The aim of this part is to find the share of Si replaced by Ge at which the lattice parameter b of ZrTiPd2Si4 (Pm) reaches 3.7374 Å, to within 0.0009 Å, using PBEsol calculations in VASP. Only the settings 0, 6.25, 12.5 and 25 % were available for the runs.

Starting at 6.25 %, the calculation returns 3.7307 Å. This is too low, and one run alone does not show which way to go, so a second run was made at 12.5 %, which gives 3.7215 Å. According to a straight line through the last two points, the target lies at about 1.7 %. The nearest setting that can be used is 0 %, which gives 3.7369 Å. As this falls within the allowed deviation from 3.7374 Å, the search stopped here, having taken three runs in total.

Every run described in this section appears in the table below, ordered from first to last.

```json
[
  {"share replaced (%)": 6.25, "b (Å)": 3.7307},
  {"share replaced (%)": 12.5, "b (Å)": 3.7215},
  {"share replaced (%)": 0, "b (Å)": 3.7369}
]
```